**A search of crystals that contain nitrogen for a given longitudinal speed of sound**

Which of the 9 crystals that contain nitrogen has a longitudinal speed of sound of 13.81 km/s? A result within 0.30 km/s is accepted, and the longitudinal speed of sound is obtained for each candidate separately from optB88-vdW calculations in VASP. The following table gives the known mean atomic mass of every candidate.

```
candidate  structure  mean atomic mass (u)
Al4PN3         P-43m                  22.6
B4PN3          P-43m                  14.5
InN        rock salt                  64.4
V2CN           P-6m2                  32.0
TiN        rock salt                  30.9
BN          wurtzite                  12.4
ScN        rock salt                  29.5
ZrN        rock salt                  52.6
HfN        rock salt                  96.2
```

Among crystals that contain nitrogen, a higher mean atomic mass has mostly been found to go with a lower longitudinal speed of sound. The choice of candidates is guided accordingly.

The search is begun with BN, for which 16.03 km/s is obtained. Since the result exceeds the target, the next candidate should have a higher mean atomic mass. TiN is chosen (30.9 u), and 10.00 km/s is obtained. A straight-line estimate gives a mean atomic mass of approximately 19.2 u for the target. Of the candidates left, Al4PN3 lies nearest, at 22.6 u, and a value of 9.57 km/s is found. The result for Al4PN3 has moved away from the target, contrary to the rule of thumb, so the mean atomic mass is evidently not all that matters. The search is nevertheless continued. As the result is too low, B4PN3 is taken next, its mean atomic mass of 14.5 u being lower. The calculation gives 13.87 km/s. This crystal meets the target within the tolerance, and no further candidates are examined after four runs.